### Which biaxial strain in the (0001) plane brings the density of Al3Ga5Se6S2 (P3m1) to a set value?

You vary the biaxial strain in the (0001) plane for Al3Ga5Se6S2 (P3m1) until its density comes to 4.15 g/cm³ within 0.01 g/cm³. The calculations run in GPAW 26.7.0 with PBE+D3(BJ). You can run the calculation only at -1, 0, +1 and +2 %.

You start at 0 % and obtain 4.21 g/cm³.

So far the result is too high. We know that stretching a crystal usually lowers its density. This tells us which side to search, and the next run uses +2 %, which gives 4.10 g/cm³.

Drawing a straight line through the last two results puts the target near +1.1 %. The run at +1 %, the nearest setting, gives 4.15 g/cm³.

This lies within the tolerance, so the search stops.